## Which of the crystals that contain lutetium meets a set formation energy

Among 12 crystals that contain lutetium, we look for a formation energy of −0.62 eV/atom within 0.05 eV/atom. Candidates are run one after another with PBE+D3(BJ) in VASP. For each candidate, the mean nearest-neighbour distance from earlier calculations is as follows.

```
candidate     structure  mean nearest-neighbour distance (Å)
LuTe        zinc blende                               2.8769
LuAsTe2Se2        P-6m2                               2.8398
Lu2Bi2AsCl         P3m1                               2.9498
LuTaSe2S2            Pm                               2.5231
LuAgTeSe            R3m                               2.8644
LuNbSe6              Pm                               2.5974
LuTaCl8              P2                               2.3732
LuNbSe4           P-6m2                               2.6953
LuIn2Bi2As        P-6m2                               2.7760
LuS         zinc blende                               2.5567
LiLuH2F2            R3m                               2.1551
LuCuH2F2            R3m                               2.0329
```

The choice is guided by earlier results for crystals that contain lutetium: where the mean nearest-neighbour distance is larger, the formation energy is mostly higher as well. For LuCuH2F2, the first candidate, the result is −1.44 eV/atom. The value lies below the target. Next is LuTaSe2S2, whose mean nearest-neighbour distance of 2.5231 Å is larger, and it gives −1.26 eV/atom. Since the result falls short, the next pick has a larger mean nearest-neighbour distance: LuAgTeSe at 2.8644 Å, yielding −0.96 eV/atom. Below target, so we choose a larger mean nearest-neighbour distance. Lu2Bi2AsCl (2.9498 Å) gives −0.65 eV/atom. This crystal is the one sought, so the search ends after four runs.